Adjusting strain along [100] under uniaxial stress to reach a chosen minimum optical phonon frequency in MgZnO2 (P4/mmm)

The task was to determine at which strain along [100] under uniaxial stress MgZnO2 (P4/mmm) has a minimum optical phonon frequency of 191.61 cm⁻¹ to within 0.60 cm⁻¹. I answered it with LDA runs in VASP. My runs are restricted to a fixed set of settings, namely -1, 0, +1 and +2 %.

The first run, at +2 %, gave 179.19 cm⁻¹.

Because the first result was too low at the extreme setting, only one side of the range is left to search. I took +1 % next and obtained 184.40 cm⁻¹.

From a straight line through the last two runs I expected the target near -0.4 %. The run at 0 %, the nearest setting, gave 189.19 cm⁻¹.

The value moved the right way, but not enough. The next run, at -1 %, gave 191.97 cm⁻¹.

The result lies within the tolerance of the target, so no further runs are needed.

By interpolation between the runs, the value would equal 191.61 cm⁻¹ at about -0.87 %.